The target was a shortest interatomic distance of 1.932 Å, within 0.001 Å, for Cr2C (P-3m1), to be reached by choosing the biaxial strain in the plane normal to [001]. The calculations were done with PBEsol in the unnamed plane-wave code. No runs were possible at settings other than -1.09, 0, +1, +1.52 and +4.27 %.

The starting point was +1 %, where the value came out as 1.942 Å. The last value was too high. The next setting, 0 %, was taken from the side indicated by the fact that stretching a crystal usually moves its atoms apart, and the run gave 1.936 Å.

A straight line through the last two runs reached the target at about −0.67 %. The nearest available setting was −1.09 %, which gave 1.929 Å. Between the adjacent settings −1.09 % and 0 %, the result passed through 1.932 Å without either value landing within the tolerance. The recorded best was −1.09 %, with 1.929 Å. On a straight line between the two results, the target would be reached at about −0.62 %.